Find which of 11 films with (100) faces has an ionisation energy within 0.1 eV of 8.4 eV. Each candidate is calculated in turn, using r2SCAN in VASP. Structural relaxation had been carried out beforehand with PBEsol.

The candidates and their band gaps, as found in earlier calculations, are given in the table.

\begin{tabular}{lrrr}
\hline
candidate & crystal structure & film & band gap (eV) \\
\hline
Sc3AlN4(100) & I4/mmm & 6.6 Å & 1.0 \\
Zn6Te5Se(100) & C2 & 6.4 Å & 1.9 \\
InAgSe2(100) & P4/nmm & 7.9 Å & 0.2 \\
Ga2O3(100) & C2/m & 17.9 Å & 2.9 \\
CdPb3Te4(100) & C2/m & 7.3 Å & 0.6 \\
MgGeO3(100) & C2/m & 18.5 Å & 3.4 \\
AlGaInN3(100) & C2/m & 22.5 Å & 0.3 \\
Zr2SO3(100) & – & 10 Å, S at the surface & 1.7 \\
IrSbTe(100) & Pca2\_1 & 9.6 Å & 0.2 \\
SiGe(100) & I-4m2 & 7.8 Å, H-capped & 1.4 \\
TiVO4(100) & Cmmm & 6.4 Å & 0.6 \\
\hline
\end{tabular}

For films with (100) faces, earlier results show the ionisation energy is mostly higher where the band gap is larger. That points the way. Starting with Zr2SO3(100), the calculated ionisation energy is 6.9 eV. Too low. We therefore take Ga2O3(100), whose band gap is larger (2.9 eV), and obtain 7.4 eV. Since the value falls short of the target, we choose a larger band gap: MgGeO3(100) (3.4 eV), which gives 8.3 eV. This is the crystal we were looking for, so the search ends here.